Which of 11 crystals of space group C2/m has a formation energy of −2.6178 eV/atom, within 0.0800 eV/atom? We calculated the formation energy with MACE-MPA-0+D3(BJ) in MACE, one candidate at a time.

The mean atomic mass of each candidate is known and given in the table.

| candidate | mean atomic mass (u) |
|---|---|
| Ga2O3 | 37.5 |
| LaAlCu2O4 | 44.6 |
| InAuI4 | 136.6 |
| LiGaCl4 | 36.4 |
| In2O3 | 55.5 |
| GaTe | 98.7 |
| Mg4ZnO5 | 24.3 |
| AlGaCu2O4 | 36.0 |
| Si3GeO8 | 23.7 |
| Al2O3 | 20.4 |
| Zn2P2O7 | 27.7 |

Among crystals of space group C2/m, a higher mean atomic mass mostly goes with a higher formation energy, according to earlier results. This trend guided the search.

The first calculation, for Ga2O3, gives −2.0909 eV/atom.

The result exceeds the target. Al2O3, with its lower mean atomic mass of 20.4 u, gives −3.2305 eV/atom.

A straight line through the last two results puts the target at a mean atomic mass of about 29.6 u. Of the remaining candidates, Zn2P2O7 comes nearest (27.7 u). It gives −2.1737 eV/atom.

A linear estimate places the target near a mean atomic mass of 24.6 u. The closest remaining candidate is Mg4ZnO5, with 24.3 u, which gives −2.6770 eV/atom.

This is the crystal that was sought.